Dependence of the volume per atom of Na2TaNbO6 (Fm-3m) on the strain along [110] under uniaxial stress

For Na2TaNbO6 (Fm-3m), the strain along [110] under uniaxial stress is varied until the calculated volume per atom equals 12.36 Å³ within 0.01 Å³. All runs use r2SCAN in VASP. Calculations are available only at the settings -1, 0, +1 and +2 %.

The initial run is made at 0 % and gives 12.31 Å³. At this stage the value was too low. It is known that stretching a crystal usually gives it more volume. The search therefore turned to +1 %, and the result was 12.36 Å³. The result falls within the tolerance, which ends the search after two runs.